Controlling the volume per atom of Pt (fcc) with the share of Pt replaced by Cu

For Pt (fcc), we look for the share of Pt replaced by Cu that brings the volume per atom to 11.288 Å³, allowing a tolerance of 0.200 Å³. Each run is a PET-OMAD-S calculation in UPET 0.3.1. The settings open to us are limited to 0, 25, 50, 75 and 100 %, so only these can be considered.

Our starting point is 25 %. There the result is 14.153 Å³. This is too high, and a single run does not tell us which way to go, so we make a second run at 75 %. It gives 12.320 Å³.

That step helped, though not enough, so we continue to 100 %. The result there is 11.319 Å³. This is within the tolerance, so the search ends here.